Calculations with PBE in VASP 6.6.1 are used to find the pressure at which CaMn2Sb2 (P-3m1) attains a density of 5.3 g/cm³, to within 0.1 g/cm³. Runs can be carried out at 0, 2, 4 and 6 GPa, and at no other setting.

Starting at 0 GPa, the calculation returns 5.1 g/cm³.

Physical reasoning fixes the next step. The present value is too low, and pressure raises the density, so the search continues with 2 GPa, giving 5.3 g/cm³. This is within the tolerance, and the search ends after two runs.